Crystals that contain yttrium: selection of a candidate by maximum zone-centre phonon frequency without LO shift

Among 11 crystals that contain yttrium, one with a maximum zone-centre phonon frequency without LO shift within 20.00 cm⁻¹ of 248.95 cm⁻¹ is sought. Calculations are performed with PBEsol in the unnamed plane-wave code for a single candidate at a time.

Values of the bulk modulus from earlier calculations are listed below for all candidates.

\begin{tabular}{lrr}
\hline
candidate & structure & bulk modulus (GPa) \\
\hline
Y3Sc4GaN8 & Pmmm & 190.77 \\
YSc3InN5 & R3m & 195.61 \\
Y3Mg2Al & P-3m1 & 51.75 \\
YMgGe & P6\_3/mmc & 69.02 \\
YSc2N3 & P2\_1/m & 192.85 \\
Y2Sc2Si3 & P-6m2 & 65.66 \\
Y3CdN & Pm-3m & 88.23 \\
NaY2CuS4 & Cmcm & 57.15 \\
Ba2YNbO6 & P4/mmm & 138.67 \\
Y3Mg2Sn & P-3m1 & 53.77 \\
LaYAl2O6 & P-3m1 & 168.13 \\
\hline
\end{tabular}

The choice of candidates is guided by earlier results for crystals that contain yttrium, in which a higher bulk modulus mostly accompanies a higher maximum zone-centre phonon frequency without LO shift.

1. Starting with Y2Sc2Si3, one obtains a maximum zone-centre phonon frequency without LO shift of 365.63 cm⁻¹.
2. As the result exceeds the target, the next candidate should have a lower bulk modulus. Y3Mg2Al, at 51.75 GPa, is chosen and yields 241.60 cm⁻¹.

It is thus the crystal that was sought, and the search ends here.